### Setting the mean nearest-neighbour distance of NbAl3 (I4/mmm) through the pressure

We determine the pressure for which the mean nearest-neighbour distance of NbAl3 (I4/mmm) comes to 2.623 Å, within 0.004 Å, by a sequence of calculations with PBEsol in the unnamed plane-wave code. At settings other than 0, 5, 10 and 15 GPa, no runs could be done.

The search begins at 10 GPa, where the result is 2.647 Å.

It is known that pressure usually brings the atoms closer together. With the current value too high, the search therefore moves to 15 GPa, where the result is 2.623 Å. This lies within the tolerance, and the search ends after two runs.